A search of crystals that contain lithium for a chosen minimum direct gap

The aim is to identify, among 9 crystals that contain lithium, a crystal with a minimum direct gap of 0.47 eV within 0.10 eV, calculating the minimum direct gap of one candidate after another with AM05 in VASP 6.6.1. Before these calculations, each structure was relaxed with r2SCAN. The following table lists the candidates with the mean atomic mass of each, taken as known.

```
candidate           mean atomic mass (u)
Li3PO4 (Pnma)                       14.5
LiNbO3 (R3c)                        29.6
Li3SbS4 (I-43m)                     33.9
LiCu7O4 (C2/m)                      43.0
KLiNb2O6 (R3m)                      32.8
LiPTeO6 (Imma)                      29.1
LiTaTeO6 (Imma)                     45.7
LiBiTeO6 (Imma)                     48.8
LiScAg2Cl6 (Fm-3m)                  48.0
```

The choice is guided by earlier results for crystals that contain lithium, in which the minimum direct gap mostly falls as the mean atomic mass rises. The crystal LiNbO3 comes first, and its minimum direct gap turns out to be 3.55 eV. To bring the result down, a crystal with a higher mean atomic mass is needed, and LiBiTeO6, with a mean atomic mass of 48.8 u, gives 0.44 eV. With this the result falls inside the tolerance, which identifies the crystal that was looked for.